Screening of crystals that contain iridium by density

From a set of 17 crystals that contain iridium, a crystal with a density of 10.99 g/cm³, allowing a deviation of 0.30 g/cm³, is to be found. Each candidate is calculated individually in the unnamed plane-wave code at the PBEsol level. The mean atomic mass of each candidate is already known and is listed in the following table.

| candidate | mean atomic mass (u) |
|---|---|
| Al4NiPtIrRu (Pmmm) | 81.9 |
| IrWO4 (Cmmm) | 73.3 |
| NiIr4 (R-3m) | 165.5 |
| LaIr2 (cubic Laves) | 174.5 |
| NiIrSi4 (R-3m) | 60.5 |
| Ti2Co3PtIr2 (C2/m) | 106.5 |
| TiIrSi2 (Pmn2_1) | 74.1 |
| NiIr2RuSi8 (Cmmm) | 64.1 |
| CoIrSiGe (P2_1) | 88.0 |
| Ti2Co3Ir3 (R-3m) | 106.1 |
| Fe6Ni3Ir2Ru (Cmmm) | 83.1 |
| Zr3Hf4IrSi8 (Pm) | 87.8 |
| HoIr2Sn2 (I4/mmm) | 157.4 |
| Co12Pd3Ir (P-6m2) | 76.2 |
| TlIr2Pb2 (P-3m1) | 200.6 |
| AlIrBi2O6 (P4/mmm) | 73.3 |
| Mn2CuIr (C2/m) | 91.4 |

The choice of candidates is guided by earlier results for crystals that contain iridium, in which a higher mean atomic mass mostly goes with a higher density.

The calculation of TlIr2Pb2 is carried out first and gives 15.58 g/cm³. This result is above the target, so a crystal with a lower mean atomic mass is taken next: NiIr4, whose mean atomic mass is 165.5 u. It gives 20.47 g/cm³. The calculation of NiIr4 does not follow the rule of thumb, as the result moved away from the target. Other factors besides the mean atomic mass are thus involved, and the search continues. A lower mean atomic mass is sought in the next candidate because the last result lies above the target. This leads to NiIrSi4, with 60.5 u, which gives 7.10 g/cm³. Drawing a straight line through the last two points, the target should sit near a mean atomic mass of 91.0 u. Mn2CuIr is nearest among those left, with 91.4 u, and comes out at 12.33 g/cm³. From the last two results, a linear estimate points to a mean atomic mass of roughly 83.5 u. Among those left, Fe6Ni3Ir2Ru is closest with 83.1 u. It returns 11.75 g/cm³. The last result exceeds the target. A candidate with a lower mean atomic mass is therefore calculated: IrWO4 (73.3 u), which yields 11.17 g/cm³. This crystal is therefore accepted as the one looked for, and the search is concluded.